Setting the density of states near the Fermi level of FeNi (Fmmm) through the share of Ni replaced by Cu

To find the share of Ni replaced by Cu for which the density of states near the Fermi level of FeNi (Fmmm) is 0.929 states/eV per atom (within 0.007 states/eV per atom), I ran a series of PBEsol calculations in VASP. Only 0, 6.25, 12.5 and 25 % can be used as settings.

I started at 25 %, which gives 0.870 states/eV per atom. The value from the first run, taken at an end of the range, was too low. The settings left to try all lie on the same side of it. Of these, 6.25 % is next, with a result of 0.965 states/eV per atom. A linear estimate from the last two points gives about 13.4 %, so I chose the nearest available setting, 12.5 %. This yields 0.933 states/eV per atom. This is within the tolerance of the target, so I stopped the search here.